## Screening crystals of the NiAs type for a target transverse speed of sound

The task is to find, among 14 crystals of the NiAs type, a crystal whose transverse speed of sound is 3.393 km/s to within 0.100 km/s. The transverse speed of sound is computed with PBEsol in GPAW, one crystal after another. The table lists the mean atomic mass of the candidates, which is known in advance.

```
candidate,mean atomic mass (u)
AuSn,157.8
WN,98.9
TaAs,127.9
NiAs,66.8
MnS,43.5
HgTe,164.1
ScN,29.5
ScS,38.5
TaN,97.5
NiSe,68.8
HfSe,128.7
ScTe,86.3
PbS,119.6
PtBi,202.0
```

Among crystals of the NiAs type, a higher mean atomic mass has so far mostly gone with a lower transverse speed of sound. This guides the choice of the next candidate.

1. Our first candidate, ScN, gives 5.563 km/s.
2. That is too high, so the next candidate has a higher mean atomic mass: PbS, with 119.6 u. It gives 1.859 km/s.
3. Fitting a straight line to the last two results points to a mean atomic mass of about 82.3 u. The nearest candidate left is ScTe with 86.3 u, and we find 2.488 km/s.
4. A straight line through the last two results puts the target at a mean atomic mass of about 38.4 u. Of the crystals left, ScS comes nearest (38.5 u), and it gives 4.347 km/s.
5. A linear estimate from the last two points suggests a mean atomic mass near 63.0 u. The closest remaining candidate is NiAs, at 66.8 u, which gives 2.553 km/s.
6. Drawing a straight line through the last two results, we expect the target at a mean atomic mass of roughly 53.5 u. We take MnS (43.5 u) and obtain 3.552 km/s.

At this point the search has to stop. We were aiming for 3.393 km/s, and the rule we followed, together with what the calculations gave, narrows the mean atomic mass to between 43.5 u and 66.8 u. No untried candidate sits in that interval. Of all six runs, the one for MnS came nearest, at 3.552 km/s.